## Finding the biaxial strain in the (11-20) plane that gives MgTiB2O6 (R-3) a chosen in-plane stress

We want the in-plane stress of MgTiB2O6 (R-3) to come to 4.4 GPa, within 0.5 GPa, and ask which biaxial strain in the (11-20) plane achieves this. The answer comes from PBE calculations in VASP. We can carry out runs at -1.6, -0.8, +0.8 and +1.6 % and at no other settings.

We begin at -0.8 % and obtain -2.4 GPa.

So far the value is too low. Physics gives a clear hint here: more stretching needs more tensile stress. Following that hint, we move to +1.6 % and obtain 4.3 GPa.

This result lies within the tolerance, which completes the search.